Target: a minimum direct gap of 2.64 eV, within 0.09 eV. Candidates: 12 crystals of space group P-3m1 that contain oxygen. Method: r2SCAN in VASP, one candidate at a time. The following table gives the known formation energy of the candidates. All values are from earlier calculations.

```
candidate   formation energy (eV/atom)
La2YAl3O9                      −3.6459
GaCu2BiO4                      −1.0375
ZnCd5O6                        −1.2878
LaAl2BiO6                      −2.7404
HfTi2Pb3O9                     −2.6534
Ca4Nb2O9                       −3.1283
LaLuSc2O6                      −3.7861
YAl2BiO6                       −2.8507
La2YScO6                       −3.4441
TiSiO4                         −3.0615
SiCO4                          −1.5220
ScAl2BiO6                      −2.8343
```

The choice follows a trend seen in earlier results for crystals of space group P-3m1 that contain oxygen. When the formation energy is higher, the minimum direct gap is mostly smaller.

First we calculate SiCO4. The minimum direct gap is 2.29 eV.

This is too low. So a crystal with a lower formation energy is next: HfTi2Pb3O9, with −2.6534 eV/atom. It gives 2.61 eV.

This is the crystal the search looked for.